The aim is to find the pressure that brings the volume per atom of Ba3ZrTi2O9 (Cmm2) to 12.706 Å³, to within 0.040 Å³. Calculations use PBEsol in VASP. Any run has to use one of 0, 2.5, 5, 7.5 and 10 GPa.

First, at 7.5 GPa: 12.887 Å³. It is known that pressure lowers the volume per atom. As the current value is too high, the search moves to 10 GPa and obtains 12.718 Å³. With 12.718 Å³ at 10 GPa, the target of 12.706 Å³ is met after two runs.